## A search over the biaxial strain in the (0001) plane for a given density of Si3Ge3N8 (P-6)

Task: find the biaxial strain in the (0001) plane that gave Si3Ge3N8 (P-6) a density of 4.30 g/cm³, to within 0.01 g/cm³. The calculations were done with SevenNet-l3i5 in SevenNet 0.13.0. Only -2, -1, 0, +1 and +2 % were open to calculation, so the answer had to be chosen from among these values.

A first run was made at +1 %. It gave 4.17 g/cm³. Given a value that was too low, and given that stretching a crystal usually lowers its density, the search moved to -1 %. The calculation returned 4.30 g/cm³. This was within the tolerance of the target, and the search ended after two runs.